This search goes through 10 crystals that contain palladium to find one with a maximum atomic spin moment of 1.93 μB, within 0.05 μB. The maximum atomic spin moment is calculated for one candidate at a time, using RPBE in GPAW. These calculations start from structures that had already been relaxed with PBEsol. We start from the density of states near the Fermi level of the candidates, which earlier calculations have already provided.

```
candidate	structure	DOS within 0.2 eV of the Fermi level (states/eV per atom)
FePd	P4/mmm	0.61
FeNiPdPt	Pmmm	0.81
CoPd	WC type	0.99
CoNi2Pd3	Amm2	1.43
CoNiPdPt	Pmmm	1.31
FeCoNiPd	Pmmm	0.67
MnNiPdPt	Pmmm	0.87
CoPd3Ge2	Amm2	0.89
Fe5Co4Pd	P4/m	0.90
Mn2Co3Pd	P3m1	1.20
```

Earlier results for crystals that contain palladium show that those with a higher density of states near the Fermi level mostly have a smaller maximum atomic spin moment. We use that to pick the next candidate.

The first candidate, MnNiPdPt, gives 3.48 μB. That is too high. The next candidate, CoNiPdPt, has a higher density of states near the Fermi level (1.31 states/eV per atom) and gives 1.92 μB. This one is close enough to 1.93 μB: CoNiPdPt gives 1.92 μB. That makes two runs altogether.